A search for a set volume per atom across crystals of space group Cmcm

Goal: pick, from 16 crystals of space group Cmcm, a crystal with a volume per atom of 26.47 Å³ within 0.80 Å³. The volume per atom comes from PBE runs in VASP, one candidate at a time.

Below, the table shows the mean atomic mass already available for all candidates.

\begin{tabular}{lr}
\hline
candidate & mean atomic mass (u) \\
\hline
Sc & 44.96 \\
MgBeS3 & 25.90 \\
Sr2Li & 60.73 \\
ZnCu & 64.46 \\
NaH2 & 8.34 \\
GaSi & 48.90 \\
In2PtSe5 & 102.45 \\
InSb & 118.29 \\
BiP & 119.98 \\
TaBi2O5 & 84.86 \\
Si2B3 & 17.72 \\
La2SnO5 & 59.57 \\
YMg2CdSe & 65.78 \\
SbP & 76.37 \\
TaBiO4 & 75.65 \\
Be & 9.01 \\
\hline
\end{tabular}

Among crystals of space group Cmcm, those with a higher mean atomic mass mostly have a larger volume per atom, according to earlier results. We use this to choose the next candidate.

We start with Be, which gives 7.91 Å³. That is too low, so the next candidate has a higher mean atomic mass: TaBi2O5, at 84.86 u. It gives 16.62 Å³. The value undershoots, so we select BiP, whose mean atomic mass of 119.98 u is higher. This gives 26.29 Å³. That result matches the target within the tolerance, and this crystal is the one the search looks for.